## TiCoF6 (P4/mmm): adjusting biaxial strain in the (001) plane to reach a set density

Runs with r2SCAN+rVV10 in the unnamed code search for the biaxial strain in the (001) plane that brings the density of TiCoF6 (P4/mmm) to 3.27 g/cm³, within 0.01 g/cm³. The available settings are -1.6, -0.8, 0, +0.8 and +1.6 %, and nothing in between can be run.

At +0.8 %, the first result is 3.13 g/cm³. So far the result is too low, and stretching a crystal usually lowers its density. That points to 0 %, which gives 3.17 g/cm³.

Drawing a straight line through the last two results puts the target at about -2.00 %. The run at -1.6 %, the nearest setting, gives 3.27 g/cm³. Here the search ends, since the result is within the tolerance.